Finding a crystal with a given minimum direct gap among crystals that contain phosphorus

This page records a search among 15 crystals that contain phosphorus for a minimum direct gap of 0.697 eV, with a tolerance of 0.070 eV. Each candidate is calculated in turn with SCAN in VASP 6.6.1. The crystal structures were relaxed beforehand with PBE. We already have the mean atomic mass for all the candidates. It is given in the table below.

| candidate | mean atomic mass (u) |
|---|---|
| AlGa2As2P (Imm2) | 58 |
| Ga3BP4 (R3m) | 43 |
| Mg2PBr (R3m) | 40 |
| Al2Ga3As3P2 (R3m) | 55 |
| Au2AsPO8 (C2) | 52 |
| InP (zinc blende) | 73 |
| Cs5SrCaP3 (I-4m2) | 89 |
| AlIn3P4 (Amm2) | 62 |
| BP (zinc blende) | 21 |
| Al4AsP3 (Cm) | 34 |
| Al2AsP (R3m) | 40 |
| AlBP2 (R3m) | 25 |
| Al2SbP (R3m) | 52 |
| AlIn3AsP3 (Pm) | 67 |
| Al2GaInP4 (Cm) | 45 |

Earlier results for crystals that contain phosphorus show that those with a higher mean atomic mass mostly have a smaller minimum direct gap, which guides the choice. Starting with Al2AsP, the result is 2.592 eV. Too high, then, so we look for a higher mean atomic mass and pick InP (73 u). The result is 0.754 eV. This is the crystal in question, found after two runs.